Calculations with HSE06@PBE in GPAW were used to find the strain along [001] under uniaxial stress that brought the minimum direct gap of Li2HfWO6 (C2) to 5.279 eV, within 0.006 eV. Geometry: relaxed with PBE prior to the calculations recorded here. The runs were limited to -1.6, -0.8, 0, +0.8 and +1.6 %. No other settings were possible.

A first calculation at 0 % gave 5.318 eV.

Since the value was too high and one run gave no direction, the next run was placed at +0.8 %. Result: 5.342 eV.

Fitting a straight line to the last two runs gave about -1.30 %. The closest setting on hand, -1.6 %, was run next and gave 5.261 eV.

The last two results, joined by a straight line, put the target near -1.07 %. The next run was at -0.8 %, the closest available, and gave 5.292 eV.

No setting met the target of 5.279 eV. The neighbouring settings -1.6 % and -0.8 % bracketed it, but neither result was within the tolerance. The closest was -0.8 %, with 5.292 eV. A straight line between the two results reached the target at about -1.14 %.

Each run described above is listed here in the order it was done.

| strain (%) | minimum direct gap (eV) |
|---|---|
| 0 | 5.318 |
| 0.8 | 5.342 |
| -1.6 | 5.261 |
| -0.8 | 5.292 |